Sought is the one among 9 crystals that contain sulfur whose band gap equals 2.40 eV within 0.07 eV. Each candidate is calculated in turn with PBEsol+D3(BJ) using Quantum ESPRESSO 7.5. The crystal structures were relaxed with PBEsol before these calculations. Already available for all candidates is the mean atomic mass, listed here.

| candidate | mean atomic mass (u) |
|---|---|
| Cd3SeS2 (P3m1) | 80.1 |
| Na2S (antifluorite) | 26.0 |
| Cd6TeSeS4 (P3m1) | 84.1 |
| ZnCd2S3 (Imm2) | 64.4 |
| LiCuAgS2 (I-4m2) | 48.5 |
| Hg7Se3S4 (R3m) | 126.4 |
| Mg4Te2SeS (Pm) | 57.9 |
| Cd2HgS3 (Imm2) | 86.9 |
| Mg4Te2SeS (Cm) | 57.9 |

Guiding the choice is a trend seen in earlier results for crystals that contain sulfur: a higher mean atomic mass mostly goes with a smaller band gap.

Starting with Cd2HgS3, the calculation gives 0.40 eV. This is too low, so a crystal with a lower mean atomic mass comes next: LiCuAgS2, whose mean atomic mass is 48.5 u. It gives 0.00 eV. The result for LiCuAgS2 moved away from the target, against the rule of thumb, so the mean atomic mass is not all that counts. The search continues. With the value below the target, Na2S is tried next for its lower mean atomic mass of 26.0 u. The result is 2.44 eV. That is close enough to 2.40 eV, so the search stops after three runs.